The mean nearest-neighbour distance is to be calculated, candidate by candidate, for 11 crystals that contain lithium until one matches 2.722 Å within 0.030 Å. All runs use PBEsol in GPAW.

Each candidate's mean atomic mass, known in advance, is given in the table.

| candidate | structure | mean atomic mass (u) |
|---|---|---|
| BaLiP | P-6m2 | 58.41 |
| LiAgCl2 | R-3m | 46.43 |
| LiInS2 | P3m1 | 46.47 |
| Cs2LiAsI6 | P4/mmm | 110.91 |
| Li6ZnCl8 | Fm-3m | 26.04 |
| LiGaSe2 | P-3m1 | 58.65 |
| Li6WO6 | R-3 | 24.73 |
| NaLi2H3 | P-3m1 | 6.65 |
| Li2AlAg | Heusler | 37.18 |
| Cs2LiGaCl6 | R-3m | 55.52 |
| LiAlSi | P4/nmm | 20.67 |

Prior data on crystals that contain lithium link a higher mean atomic mass with a larger mean nearest-neighbour distance in most cases. This relation directs the search. The first candidate is NaLi2H3, with a mean nearest-neighbour distance of 2.113 Å. The result falls short of the target. We turn to LiGaSe2, whose mean atomic mass is higher at 58.65 u, and obtain 2.632 Å. This is too low, so a crystal with a higher mean atomic mass follows: Cs2LiAsI6, with 110.91 u. It gives 3.048 Å. Within the candidate set, the search yields no hit. The expected mean atomic mass of the wanted crystal, inferred from the results and the guiding rule, lies between 58.65 u and 110.91 u. No untried candidate falls in this range. The closest computed value is 2.632 Å, for LiGaSe2.